### Finding the biaxial strain in the (0001) plane that gives TiCoSi (P-62m) a chosen mean nearest-neighbour distance

Runs with PBEsol in GPAW 26.7.0 are used to find the biaxial strain in the (0001) plane that brings the mean nearest-neighbour distance of TiCoSi (P-62m) to 2.3865 Å, within 0.0040 Å. The choice is limited to -4.5, -3, -1.5 and 0 %, since runs are possible only there.

The first run, at 0 %, gives 2.3933 Å. The value so far is too high. Since stretching a crystal usually moves its atoms apart, the next setting is -1.5 %, which gives 2.3750 Å. The neighbouring settings -1.5 % and 0 % bracket the target of 2.3865 Å, but neither result lies within the tolerance. The closest is 0 %, with 2.3933 Å. A straight line between the two results reaches the target at about -0.6 %.